This search looked for a crystal among 15 films that contain tantalum with a density of states near the Fermi level of 0.706 states/eV per atom, within 0.020 states/eV per atom. The density of states near the Fermi level was computed one candidate at a time, with r2SCAN in the unnamed code.

The following table gives the mean nearest-neighbour distance of the candidates, which had been calculated earlier.

| candidate | crystal structure | film | mean nearest-neighbour distance (Å) |
|---|---|---|---|
| Ta8Au(001) | I4/mmm | 6.8 Å | 2.764 |
| TaMoN(101) | P4/nmm | 8.6 Å | 2.132 |
| TiTa2Si2(100) | P4/mbm | 13.2 Å | 2.512 |
| TaNb3Ru4(010) | – | 12 Å, Nb at the surface | 2.629 |
| TaAl3(100) | I4/mmm | 11.5 Å | 2.696 |
| TaMoO4(100) | Cmmm | 10.4 Å | 1.962 |
| Ta3V13Pt2(101) | – | 11 Å, Ta at the surface | 2.531 |
| TiTaNbC3(11-20) | P3m1 | 7.7 Å | 2.117 |
| ZrTaIr2Si2(100) | Pmn2_1 | 3.9 Å | 2.481 |
| Ti2Ta3C5(110) | – | 8 Å, Ti at the surface | 2.012 |
| Zr2TaGe2(101) | P4/mbm | 9.9 Å | 2.655 |
| TaW(010) | P2/m | 15.9 Å | 2.726 |
| Hf2TaSi2(100) | P4/mbm | 13.6 Å | 2.574 |
| Ta3CN2(010) | Cm | 7.4 Å | 2.126 |
| Zr2TaSiC4(11-20) | P3m1 | 8.5 Å | 2.006 |

For films that contain tantalum, earlier results had shown that a larger mean nearest-neighbour distance mostly went with a higher density of states near the Fermi level. The next candidate was chosen with this in mind. The search began with Ta3CN2(010). Its density of states near the Fermi level came out as 0.463 states/eV per atom. This was too low, so a crystal with a larger mean nearest-neighbour distance was chosen next: ZrTaIr2Si2(100), whose mean nearest-neighbour distance was 2.481 Å. It gave 0.589 states/eV per atom. Because the result was too low, the search turned to a larger mean nearest-neighbour distance. TaNb3Ru4(010), with a mean nearest-neighbour distance of 2.629 Å, gave 0.809 states/eV per atom. The last two results, joined by a straight line, pointed to a mean nearest-neighbour distance of about 2.560 Å. The next candidate was therefore Hf2TaSi2(100), with 2.574 Å, and it gave 0.629 states/eV per atom. The search was stopped because no untried candidate had a mean nearest-neighbour distance between 2.574 Å and 2.629 Å, which was the range where the results and the search rule placed the wanted crystal. The nearest value found was 0.629 states/eV per atom, for Hf2TaSi2(100).